Search for the strain along [100] under uniaxial stress at which CaSO4 (Cmcm) reaches a given uniaxial stress

Goal: a uniaxial stress of 1.017 GPa for CaSO4 (Cmcm), within 0.200 GPa, by varying the strain along [100] under uniaxial stress. All runs use r2SCAN in VASP. Only the settings -1.6, -0.8, +0.8 and +1.6 % are available for runs.

At +1.6 %, the first calculation gives 1.933 GPa. It is known that more stretching needs more tensile stress. As the value so far is too high, -0.8 % is chosen next and yields -1.133 GPa. Drawing a straight line through the last two runs puts the target at about +0.88 %. The run at +0.8 %, nearest to it, gives 1.015 GPa. The tolerance is met, which completes the search after three runs.